Here we search 13 crystals of space group R3m that contain sulfur for one with a density of 6.30 g/cm³, accepting a deviation of 0.10 g/cm³. The calculations, made one candidate at a time, use Stillinger-Weber in LAMMPS. For every candidate the mean atomic mass is already known, as listed in the following table.

| candidate | mean atomic mass (u) |
|---|---|
| Zn3Cd2TeS4 | 67.7 |
| Zn3Cd2Se2S3 | 67.5 |
| ZnS | 48.7 |
| Cd4Hg4Te3Se4S | 123.9 |
| Zn3Hg5Se7S | 111.5 |
| HgS | 116.3 |
| Zn4Cd3Se3S4 | 68.9 |
| CdS | 72.2 |
| Zn2Hg2SeS3 | 88.4 |
| ZnHgSeS | 94.3 |
| ZnCd3TeS3 | 78.3 |
| Cd4TeSeS2 | 90.0 |
| CdHgSeS | 106.0 |

Within crystals of space group R3m that contain sulfur, earlier results show that the density is mostly higher when the mean atomic mass is higher. This observation guides the choice that follows. We begin with HgS. Its density comes out as 7.69 g/cm³. Because this is too high, the next run is for Zn2Hg2SeS3, a crystal with a lower mean atomic mass (88.4 u). It yields 6.35 g/cm³. This crystal meets the target within the tolerance, which concludes the search.